Screening crystals of three elements by density

Which of 11 crystals of three elements has a density of 2.98 g/cm³, within 0.40 g/cm³? To find out, I calculated the density with SevenNet-0 in SevenNet for one candidate after another. Here are the candidates with their mean atomic mass, which I had before the search.

```
candidate  structure  mean atomic mass (u)
Mg5SeS4       I4/mmm                    33
Ag2GeS3       Cmc2_1                    64
CrHO2           Pnma                    21
B2SbAs         P-4m2                    55
BaVS3       P6_3/mmc                    57
WMoSi4          Cmmm                    65
CuGeP2           R3m                    50
LiNiO2        P4/mmm                    24
ZrCoF6         Fm-3m                    33
Hf4CN3         Pm-3m                    96
Ta8Nb2Ge5       C2/m                   133
```

The choice of candidates follows earlier results for crystals of three elements: there, those whose mean atomic mass is higher mostly have a density that is higher as well. I calculated BaVS3 first. The result was 4.21 g/cm³. Since the result was too high, the next candidate needed a lower mean atomic mass. I chose CuGeP2, with 50 u, and got 4.25 g/cm³. CuGeP2 did not follow the rule of thumb: its result moved away from the target. So the mean atomic mass is only part of the picture, and the search continued. Since the result was too high, the next candidate needed a lower mean atomic mass. I chose Mg5SeS4, with 33 u, and got 2.95 g/cm³. This crystal is the one I was looking for, so the search ends here.